Minimum direct gap of Al2BN3 (P6_3mc) as a function of pressure

At what pressure does the minimum direct gap of Al2BN3 (P6_3mc) reach 4.95 eV, within 0.02 eV? Calculations with PBEsol in VASP are used to answer this. The available settings are limited to 0, 4, 8 and 12 GPa.

The first run, at 0 GPa, gives 4.53 eV.

With the extreme setting already giving too low a value, only settings in one direction are left to test. Next is 4 GPa, with a result of 4.68 eV.

Drawing a straight line through the last two results gives about 11.2 GPa for the target. We use 12 GPa, the nearest available setting, and obtain 4.95 eV.

The result lies within the tolerance, so the search stops here.